At which pressure does CaZn2P2 (P-3m1) reach a band gap of 0.61 eV, within 0.01 eV? We settle this with PBEsol calculations done in GPAW 26.7.0. Only the settings 0, 5, 10 and 20 GPa are available for runs.

Our first calculation was done at 0 GPa. It gives 0.73 eV. The first run already used the setting at the end of the range, and its value came out too high. Only settings on one side remain, so the next run used 10 GPa, which gave 0.61 eV. That result falls inside the tolerance, and the search ends after two runs.